# Si3Sn (P3): share of Sn replaced by C required for a given volume per atom

At which share of Sn replaced by C does the volume per atom of Si3Sn (P3) come to 20.486 Å³, within 0.400 Å³? This is determined by calculations with MACE-MPA-0 in MACE. The search is confined to 0, 33.3, 66.7 and 100 %, since runs are possible at these settings only.

The first run, at 66.7 %, gives 17.547 Å³. Below target. A run at 100 % is added to determine the direction and returns 14.964 Å³. Fitting a straight line to the last two results puts the target near 29 %. A run at 33.3 %, the nearest available setting, yields 20.460 Å³. That meets the target of 20.486 Å³ within the set tolerance, so no further runs are needed.